Question: which biaxial strain in the (0001) plane brings the strain normal to the plane of Cs4TaBiCl12 (R-3m) to −1.003 %, within 0.100 %? Method: PBE in VASP 6.6.1. Runs are available only at -1, -0.5, +0.5 and +1 %.

Starting at −0.5 % gives a value of 0.463 %. A value that is too high calls for a change of setting. It is known that a crystal that is stretched in a plane usually gets thinner across it. This points to +1 %. With +1 %, the value is −0.959 %. That is within the allowed distance from −1.003 %. The search is complete.